Searching crystals of space group F-43m for a set net spin moment per atom

Of 10 crystals of space group F-43m, we looked for one with a net spin moment per atom of 1.065 μB to within 0.200 μB, calculating the net spin moment per atom with PBE+U in VASP 6.6.1 for one candidate at a time.

Earlier calculations had given the volume per atom for every candidate, as listed below.

```
candidate,volume per atom (Å³)
CdCo5O8,10.21
Mn4ZnAlO8,11.15
Na4CrF7,17.26
Gd4MgCo,27.24
Na4FeF7,17.35
Gd4MgRu,28.08
Li4CrF7,12.23
MnCdFe4O8,11.90
Tl4FeF7,25.00
Gd4InIr,27.79
```

The choice was guided by earlier results for crystals of space group F-43m: a larger volume per atom mostly went with a larger net spin moment per atom.

1. For the first candidate, CdCo5O8, the net spin moment per atom came out as 0.214 μB.
2. This was too low, so the next candidate had a larger volume per atom: MnCdFe4O8, at 11.90 Å³. It gave 1.071 μB.

This was the crystal the search had been looking for, found after two runs.